This part looks for a crystal among 13 point defects in crystals that contain nickel whose change in volume per atom is 0.30 %, with a tolerance of 0.03 %. Candidates are calculated one after the other with MEAM, using LAMMPS.

The distance to the site's neighbours of each candidate is already known from earlier calculations and is listed in the table below.

| candidate | crystal structure | defect | mean distance to neighbours (Å) |
|---|---|---|---|
| Fe4Co3Ni | Im-3m | Mn-doped, cell of 32 atoms | 2.4878 |
| Mn2CoNi9 | P4/mmm | Fe-doped, cell of 48 atoms | 2.5177 |
| FeNi6 | R-3m | 4.17% Mn | 2.5208 |
| AlNi | R-3m | Co-doped, cell of 32 atoms | 2.6522 |
| Fe2CoNi2 | Cm | 7.14% Mn | 2.5312 |
| Fe2Co3Ni3 | Pmmm | 16.7% Mn | 2.5267 |
| MnFeNi2 | P4/mmm | 12.5% Co | 2.5217 |
| FeNi | P4/mmm | Co-doped, cell of 32 atoms | 2.5114 |
| MnFe3Ni4 | I4/mmm | 8.33% Cr | 2.5314 |
| V3Ni | Pm-3n | Ti-doped, cell of 32 atoms | 2.7674 |
| MnFeCoNi5 | P4/mmm | Cr-doped, cell of 32 atoms | 2.5110 |
| MnFe2Ni9 | P4/mmm | 5.56% Co | 2.5153 |
| MnNi | CsCl type | Co-doped, cell of 32 atoms | 2.4673 |

Previous results for point defects in crystals that contain nickel indicate that the change in volume per atom is mostly larger where the distance to the site's neighbours is larger. This relation guided the search.

The search starts with Fe2CoNi2 with 7.14% Mn, which gives 0.05 %. Since the result is below the target, a crystal with a larger distance to the site's neighbours is chosen next. This is MnFe3Ni4 with 8.33% Cr, whose distance to the site's neighbours is 2.5314 Å, and it gives -0.10 %. The result for MnFe3Ni4 with 8.33% Cr moved away from the target, against the rule of thumb, so the distance to the site's neighbours is not all that counts. The search goes on from here. Since the result is below the target, a crystal with a larger distance to the site's neighbours is chosen next. This is Co-doped AlNi, whose distance to the site's neighbours is 2.6522 Å, and it gives 0.29 %. This result is close enough to the target of 0.30 %, so the search ends with this crystal after three runs.